Find which of 11 crystals that contain gallium has a minimum optical phonon frequency within 4.0 cm⁻¹ of 180.4 cm⁻¹. Each candidate is calculated in turn, using PBEsol+D3(BJ) in GPAW.

The candidates are listed below with their mean atomic mass, which is known beforehand.

| candidate | structure | mean atomic mass (u) |
|---|---|---|
| GaAs | wurtzite | 72 |
| GaS | P6_3/mmc | 51 |
| GaN | wurtzite | 42 |
| GaAl3N4 | P-4m2 | 26 |
| GaBSbP | P3m1 | 58 |
| LiGa3 | Cu3Au type | 54 |
| GaIn3N4 | P-43m | 59 |
| GaSb | wurtzite | 96 |
| GaBP2 | P3m1 | 36 |
| Li2Ga2TeSe3 | C2 | 65 |
| GaSe | P-6m2 | 74 |

In earlier results for crystals that contain gallium, the mean atomic mass and minimum optical phonon frequency mostly move in opposite directions, a higher mean atomic mass going with a lower minimum optical phonon frequency. This shapes the choice. Candidate 1 is Li2Ga2TeSe3, with a minimum optical phonon frequency of 54.2 cm⁻¹. Too low. We therefore take GaAl3N4, whose mean atomic mass is lower (26 u), and obtain 180.4 cm⁻¹. This is the crystal we were looking for, so the search ends here.